Runs with PBE in FLEUR are used to find the strain along [110] under uniaxial stress that brings the band gap of BaBrF (P4/nmm) to 4.86 eV, within 0.01 eV. All structures had first been relaxed, using PBEsol. Calculations are available only at -2.4, -1.2, 0, +1.2 and +2.4 %.

A first run at 0 % yields 4.81 eV. The value is too low. With one run the direction is unknown, so a second is made at −1.2 %, giving 4.76 eV. A straight line through the last two runs reaches the target at about +1.2 %. The nearest available setting, +1.2 %, gives 4.83 eV. The last two runs, joined by a straight line, point to about +2.2 %. At +2.4 %, the nearest available setting, the value is 4.86 eV. That is close enough to 4.86 eV. The search needed four runs in all.